Calculations with PBE in GPAW are used to identify the biaxial strain in its plane that brings the ionisation energy of WS2 (single layer) to 5.690 eV, within 0.009 eV. For this purpose, computations are limited to the values 0, +1, +2 and +3 %.

The search begins at 0 %, where the result is 5.723 eV. Because the initial run employed an extreme setting and its result exceeded the target, the search can continue in one direction only. The setting +2 % is taken next and yields 5.615 eV. According to a linear estimate from the last two runs, the target lies at about +0.6 %. The calculation is carried out at +1 %, the nearest available setting, and produces 5.687 eV. This value lies within the tolerance, and the search concludes.